Identification of a crystal with a given minimum direct gap among crystals of two elements

The question addressed was which of 12 crystals of two elements attains a minimum direct gap of 2.87 eV, within 0.20 eV. The minimum direct gap was calculated successively for single candidates, using SG4 with VASP. Values of mean nearest-neighbour distance from earlier calculations are collected below for all candidates.

| candidate | structure | mean nearest-neighbour distance (Å) |
|---|---|---|
| ZnTe | zinc blende | 2.625 |
| SnO2 | rutile | 2.067 |
| Si3N4 | P6_3/m | 1.733 |
| SnO2 | I4_1/amd | 2.066 |
| AlAs | zinc blende | 2.454 |
| GaN | rock salt | 2.108 |
| SiO2 | I-42d | 1.617 |
| ZnTe | P6_422 | 2.657 |
| GeO2 | P3_121 | 1.750 |
| ZnS | wurtzite | 2.319 |
| PbTe | rock salt | 3.211 |
| GaAs | zinc blende | 2.447 |

Among crystals of two elements, a larger mean nearest-neighbour distance has mostly been found together with a smaller minimum direct gap in earlier results. The choice of the next candidate is guided by this.

1. The calculations began with PbTe, whose minimum direct gap came out as 0.60 eV.
2. Since the last result was too low, a candidate with a smaller mean nearest-neighbour distance was taken. For ZnTe (zinc blende) (2.625 Å), 1.30 eV was obtained.
3. A result below the target was obtained, so GaN was selected, having a smaller mean nearest-neighbour distance of 2.108 Å. The calculation gave 2.80 eV.

The target of 2.87 eV is thus met within the tolerance, and the search is concluded after three runs.